Goal: find among 15 crystals that contain bismuth one with a formation energy of -0.897 eV/atom within 0.080 eV/atom. Candidates are calculated one after another using SevenNet-0 in SevenNet.

The following table gives the volume per atom of each candidate. All values come from earlier calculations.

| candidate | structure | volume per atom (Å³) |
|---|---|---|
| LiSn2BiO6 | R3 | 13.0 |
| Na6BiP | P-6m2 | 27.9 |
| Gd2AuBi4 | P-4m2 | 29.3 |
| Ca4Bi2O | I4/mmm | 27.2 |
| NbPb2BiO6 | Amm2 | 17.9 |
| AlBiO4 | P-42_1m | 11.9 |
| Ba2NbBiO6 | Pmm2 | 18.3 |
| LuAlBi2O6 | P4/mmm | 13.0 |
| Ba2NbBiO6 | P4/mmm | 16.3 |
| KBiTe2 | R-3m | 38.1 |
| AlBiO3 | C2/m | 13.0 |
| CuBiO2 | Immm | 16.9 |
| Pd2BiSb | P-6m2 | 22.3 |
| YBi | rock salt | 31.8 |
| In2Co3Bi2 | C2/m | 19.2 |

Among crystals that contain bismuth, a larger volume per atom mostly goes with a higher formation energy. This is known from earlier results. The search uses it to pick candidates.

The search starts with Ca4Bi2O, which gives -1.533 eV/atom.

Too low. So the next pick has a larger volume per atom. YBi, with 31.8 Å³, gives -0.916 eV/atom.

This is the crystal that was looked for. The search ends here.